We search 14 crystals of space group Pm-3m for one whose bulk modulus equals 84.20 GPa within 10.00 GPa. Each candidate requires a calculation with SevenNet-l3i5, carried out in SevenNet.

The mean nearest-neighbour distance of each candidate is known from earlier calculations and is listed in the following table.

<table>
<tr><th>candidate</th><th>mean nearest-neighbour distance (Å)</th></tr>
<tr><td>AlIn3N4</td><td>2.30</td></tr>
<tr><td>La3ScO</td><td>2.76</td></tr>
<tr><td>Ti3NbN4</td><td>2.16</td></tr>
<tr><td>Mg3ZnS4</td><td>2.60</td></tr>
<tr><td>Hf3VN4</td><td>2.24</td></tr>
<tr><td>Fe4N</td><td>2.00</td></tr>
<tr><td>La3GaO</td><td>2.73</td></tr>
<tr><td>Ca3SnO</td><td>2.63</td></tr>
<tr><td>Ce3ZrO8</td><td>2.29</td></tr>
<tr><td>Ba3PbO</td><td>3.01</td></tr>
<tr><td>Sc3CdC</td><td>2.47</td></tr>
<tr><td>VNi3N</td><td>2.02</td></tr>
<tr><td>Ca3MgO</td><td>2.72</td></tr>
<tr><td>ZnCu3O4</td><td>2.13</td></tr>
</table>

Among crystals of space group Pm-3m, a larger mean nearest-neighbour distance has mostly been found together with a lower bulk modulus in earlier results. The search makes use of this.

The search opens with Ca3SnO. Its bulk modulus is 57.16 GPa.

The value is below the target, which points to a smaller mean nearest-neighbour distance. Accordingly, Mg3ZnS4 (mean nearest-neighbour distance 2.60 Å) is calculated and gives 75.38 GPa.

Since this is within the tolerance, this crystal is the one that was looked for.